This search concerned the pressure needed for W3Mo5N8 (P-3m1) to reach a lattice parameter c of 22.622 Å, within 0.009 Å. The lattice parameter c was calculated with PBEsol, using Quantum ESPRESSO 7.5. The calculations were restricted to the settings 0, 3, 6 and 12 GPa, and no other values were accessible.

Starting at 0 GPa, the first result was 22.722 Å. The value so far was too high. Since pressure usually shortens the lattice parameters, the next run used 3 GPa, which gave 22.674 Å. A linear estimate from the last two runs put the target at about 6.2 GPa, so the next run was made at the nearest available setting, 6 GPa. It gave 22.628 Å. This was within the tolerance, and the search ended there.